Among 9 crystals that contain scandium, one with a density of 3.868 g/cm³, within 0.080 g/cm³, is sought. Each candidate gets its own PBE calculation in VASP 6.6.1. The table gives the mean atomic mass of each candidate, known in advance.

```
candidate  structure  mean atomic mass (u)
ScSbSe3       P6/mmm                 80.73
ScB2P3          R-3m                 26.58
ScAlSbP3       P-6m2                 47.77
Sc2GaAs3        R-3m                 64.07
LaScF2        P6/mmm                 55.47
Sc3Hf         I4/mmm                 78.34
LuScN2        P4/mmm                 61.98
ScGeH       P6_3/mmc                 39.53
ScAl2As3       P-4m2                 53.95
```

The choice follows earlier results for crystals that contain scandium: those with a higher mean atomic mass mostly have a higher density as well.

Sc2GaAs3 is calculated first and gives 5.147 g/cm³.

The value lies above the target. A lower mean atomic mass is called for, and ScAlSbP3, at 47.77 u, gives 3.854 g/cm³.

The search ends here, with this crystal as the answer.